Search for the pressure that gives SnSiO4 (Pmmm) a target effective hole mass

The pressure is to be found at which SnSiO4 (Pmmm) has an effective hole mass of 1.643 mₑ, within 0.009 mₑ. Calculations are done with PBE in VASP 6.6.1. No settings other than 0, 5, 10 and 20 GPa are available for runs.

The first run is made at 0 GPa. Result: 1.724 mₑ. The result from the first run, made at one end of the settings, is too high. The search is thus confined to one side, and 5 GPa follows. The value obtained is 1.660 mₑ. The last step went the right way, but not far enough. Further on, 10 GPa gives 1.617 mₑ. The results of 5 GPa and 10 GPa, two neighbouring settings, lie on either side of 1.643 mₑ. Neither is within the tolerance, so no setting is found. The nearer result is that of 5 GPa, 1.660 mₑ. Interpolating linearly gives an estimate of about 7.0 GPa.